The task is to find the pressure at which Mg2Si (antifluorite) has a linear thermal expansion coefficient at 300 K of 9.46 ×10⁻⁶/K, to within 0.20 ×10⁻⁶/K. I use PBEsol in VASP for the runs. The available settings are 0, 2, 4 and 6 GPa. I cannot run the calculation at any other value.

I start at 0 GPa, which gives 13.99 ×10⁻⁶/K. Because the first run, at the end of the range, gave a value that was too high, I could only move in one direction. I chose 4 GPa and obtained 10.53 ×10⁻⁶/K. A linear estimate from the last two runs puts the target near 5.2 GPa, so I run at 6 GPa, the closest setting available. It gives 9.50 ×10⁻⁶/K. That is within the tolerance, so the search stops here.